Which of 13 crystals of three elements reaches a maximum zone-centre phonon frequency without LO shift of 262.60 cm⁻¹, to within 20.00 cm⁻¹? Candidates are calculated in turn with PET-OMAD-S in UPET. The table below lists the volume per atom of every candidate, taken from earlier calculations.

| candidate | volume per atom (Å³) |
|---|---|
| Ti2PtMo (Heusler) | 15.03 |
| GaInO3 (P6_3/mmc) | 11.58 |
| NaTlO2 (R-3m) | 13.53 |
| WMoC (P3m1) | 12.32 |
| TiWO4 (Pmmm) | 10.77 |
| LiB2C4 (Amm2) | 9.46 |
| ZnHg3Se4 (P3m1) | 27.13 |
| K3AsS4 (I-42m) | 34.56 |
| BSi2Sb (I-42d) | 18.15 |
| NaSnP (P6_3mc) | 25.00 |
| SrAg2Ge2 (I4/mmm) | 20.82 |
| Cu6AsP (P4/mmm) | 12.09 |
| LaRu4As12 (Im-3) | 18.07 |

Within crystals of three elements, those with a larger volume per atom have mostly shown a lower maximum zone-centre phonon frequency without LO shift in earlier results, and the selection follows this rule. The search opens with NaTlO2, at 417.20 cm⁻¹. The value is too high, which points to a larger volume per atom. The next candidate, LaRu4As12 at 18.07 Å³, gives 259.65 cm⁻¹. This is the crystal that matches 262.60 cm⁻¹, found after two runs.